# The band gap of AlGaO3 (R32) as a function of biaxial strain in the (10-10) plane: search for the target value

At which biaxial strain in the (10-10) plane does the band gap of AlGaO3 (R32) come to 5.71 eV, within 0.02 eV? This is answered by HSE06@PBE calculations carried out in GPAW 26.7.0. Structures relaxed beforehand with PBE were used. The settings available for runs are limited to -3.6, -2.4, -1.2 and 0 %.

Starting at 0 %, the result is 5.48 eV. A result below the target was obtained at the very first setting, which lay at one end of the range. Only one direction was therefore left open, and -2.4 % was run next, giving 5.72 eV. The target of 5.71 eV is thus met within the tolerance, and the search is concluded after two runs.